Which share of Ba replaced by Sr puts the band gap of Ba2ZrSnO6 (P4/mmm) at 2.698 eV, within 0.020 eV? Calculations with PBEsol in the unnamed code settle it. Runs are only available at 0, 25, 50, 75 and 100 %.

I started at 25 % and got 2.456 eV. Too low, but one run can't show which way to move. A second run at 50 %: 2.559 eV. A linear estimate from the last two runs points to about 84 %, so I ran the nearest setting, 75 %: 2.625 eV. Right direction, but not far enough, so next is 100 %: 2.695 eV. That is within the tolerance, so the search stops here.